Data on crystals of space group P4/mmm that contain tin: selection by mean nearest-neighbour distance

A crystal with a mean nearest-neighbour distance of 2.9194 Å, to within 0.0400 Å, is to be found among 11 crystals of space group P4/mmm that contain tin. Each candidate is calculated in turn with PET-OMAD-S in UPET 0.3.1. The candidates are listed below together with their known mean atomic mass.

```
candidate   mean atomic mass (u)
Sn2TeSe                    111.0
Cd3SnS4                     73.0
SrSnTe2                    115.4
Sr2TiSnO6                   43.8
Cs2SrSnCl6                  68.5
InAg6Sn                    110.1
CaSnPb2                    143.3
Sr2HfSnO6                   56.8
Mg4SiSn                     40.7
Sc6SnB2Sb                   53.2
KLaSn2S6                    60.8
```

In the earlier results for crystals of space group P4/mmm that contain tin, the mean nearest-neighbour distance was mostly larger for crystals whose mean atomic mass is higher. This trend guided the order in which candidates were examined.

1. First, Sn2TeSe is calculated, giving a mean nearest-neighbour distance of 3.0640 Å.
2. The last value lies above the target. Moving to a lower mean atomic mass, Cd3SnS4 (73.0 u) is calculated, and 2.6901 Å is obtained.
3. Since the value is too low, a candidate with a higher mean atomic mass is chosen. InAg6Sn (110.1 u) gives 2.9333 Å.

The target of 2.9194 Å is met by InAg6Sn, with 2.9333 Å.